For Si7GeC8 (P3m1), the aim is a uniaxial stress of -8.072 GPa, within 0.800 GPa. The strain along [0001] under uniaxial stress is varied, and each setting is calculated with PBE in VASP. Runs can be carried out at -1.5, -0.75, +0.75 and +1.5 %, and at no other setting.

A first run at +1.5 % gives 7.410 GPa. The value so far is too high. It is known that more stretching needs more tensile stress. The next run therefore uses +0.75 %, which gives 3.763 GPa.

A linear estimate based on the two most recent runs gives about -1.68 %. The nearest setting available is -1.5 %, and the result there is -7.840 GPa. This meets the target of -8.072 GPa within the tolerance. Three runs were needed in total.